This search covers 11 crystals that contain scandium. The aim is a heat capacity at 300 K of 24.18 J/(K·mol of atoms), with a tolerance of 0.20 J/(K·mol of atoms), and the heat capacity at 300 K is computed with PET-OMAD-S in UPET for one candidate at a time. For each candidate we already know the mean atomic mass, as shown below.

```
candidate,structure,mean atomic mass (u)
Y2ScGaN4,R-3m,44
Sc4BiSb3,Pm-3m,94
ScTiRu2,P4/mmm,74
ScGaPd2,Heusler,82
Y2ScAlN4,R-3m,38
MgScAu2,Heusler,116
YSc3Pt4Sb4,P-43m,124
ScIn3N4,Pm-3m,56
ScP,rock salt,38
Sc4Bi3Sb,Pm-3m,116
RbScS2,R-3m,49
```

Earlier results for crystals that contain scandium show that those with a higher mean atomic mass mostly have a higher heat capacity at 300 K. We use this to guide the choice of candidates.

1. The first candidate is Y2ScAlN4, and its heat capacity at 300 K comes out as 20.09 J/(K·mol of atoms).
2. This falls short of the target. A candidate with a higher mean atomic mass is needed, and MgScAu2, with a mean atomic mass of 116 u, gives 24.46 J/(K·mol of atoms).
3. Too high. We therefore moved to a lower mean atomic mass and took Sc4BiSb3, with 94 u. It yields 24.22 J/(K·mol of atoms).

This is within the tolerance, so this crystal is the one sought.